Calculations with PBE in CP2K, carried out for one candidate at a time, are used to find which of 11 crystals of space group P2/m has an effective electron mass of 0.152 mₑ within 0.020 mₑ.

The table below lists the minimum direct gap of each candidate, taken from earlier calculations.

| candidate | minimum direct gap (eV) |
|---|---|
| ScAl2InN4 | 1.9 |
| LuYF6 | 7.2 |
| Y3Sc2InN6 | 0.6 |
| ScAlIn2N4 | 1.2 |
| La4N3F3 | 1.0 |
| BaSrSb4O12 | 2.9 |
| RuOsAs4 | 0.7 |
| YSc2GaN4 | 0.6 |
| GeSn3O8 | 0.4 |
| ScAlCu2O4 | 2.0 |
| TlCu7O4 | 0.7 |

In earlier work on crystals of space group P2/m, crystals with a larger minimum direct gap were mostly found to have a larger effective electron mass. The search uses this tendency to select candidates. The initial calculation, for YSc2GaN4, yields 0.244 mₑ. This is too high, so a crystal with a smaller minimum direct gap is taken next: GeSn3O8, whose minimum direct gap is 0.4 eV. It gives 0.143 mₑ. With its result inside the tolerance, this crystal is the one sought, and no further candidates are examined.